The task is to find the biaxial strain in the (0001) plane at which Ta3AlC2 (P6_3/mmc) has a mean nearest-neighbour distance of 2.290 Å, to within 0.001 Å. The calculations use PBEsol in Quantum ESPRESSO. Only the settings 0, +1.2, +2.4 and +3.6 % are available for runs.

The search begins at +2.4 %, with a result of 2.303 Å. So far the result is too high. We know that stretching a crystal usually moves its atoms apart. This points to 0 % as the next setting, which gives 2.290 Å. The result lies within the tolerance, and the target of 2.290 Å is met after two runs.